Locating a chosen density of states near the Fermi level among crystals that contain hafnium

Which of 9 crystals that contain hafnium reaches a density of states near the Fermi level of 0.26 states/eV per atom, within 0.02 states/eV per atom? We answer by computing candidates in turn with r2SCAN+SOC in the unnamed code. The following table gives the known mean atomic mass for all candidates.

```
candidate	structure	mean atomic mass (u)
Hf5Se4	I4/m	134.26
HfTa2C3	I4/mmm	96.07
HfTaC2	R-3m	95.87
HfTaCu2	P-6m2	121.63
Hf2Ag	I4/mmm	154.95
HfRh3	Cu3Au type	121.81
Hf2InC	R3m	120.95
Hf2CN	Pmmn	95.75
HfTaMo4	Cmmm	123.87
```

Earlier results for crystals that contain hafnium show that a higher mean atomic mass mostly goes with a higher density of states near the Fermi level. This trend guides the choice of candidates. We start with HfTaMo4, which gives 0.51 states/eV per atom. The value lies above the target, so we move to a lower mean atomic mass. HfTa2C3 has 96.07 u and gives 0.27 states/eV per atom. This lies within the tolerance, so this crystal is the one looked for.